The aim is a lattice parameter c of 4.810 Å for YGaN2 (P-4m2), within 0.004 Å. The pressure required is searched for with AM05 in Quantum ESPRESSO. Calculations are available for 0, 2.5, 5 and 7.5 GPa only.

The search is started at 0 GPa, which gives 4.839 Å.

The result is too high, and pressure usually shortens the lattice parameters. The next setting is therefore 2.5 GPa, for which 4.809 Å is obtained. The target of 4.810 Å is met within the tolerance, and the search is stopped.